For HfTiNb2N4 (P2/m), the biaxial strain in the (001) plane giving a mean nearest-neighbour distance of 2.159 Å (within 0.001 Å) is determined by a series of r2SCAN runs in VASP. Calculations are available for -1.5, -0.75, 0, +0.75 and +1.5 % only.

Starting at +0.75 %, a value of 2.179 Å is obtained. So far the value is too high. 0 % is tried next, since stretching a crystal usually moves its atoms apart. It gives 2.172 Å. From the last two runs, a straight line suggests about -1.39 %. The closest setting available is -1.5 %, which yields 2.159 Å. This result lies within the tolerance, so no further runs are made.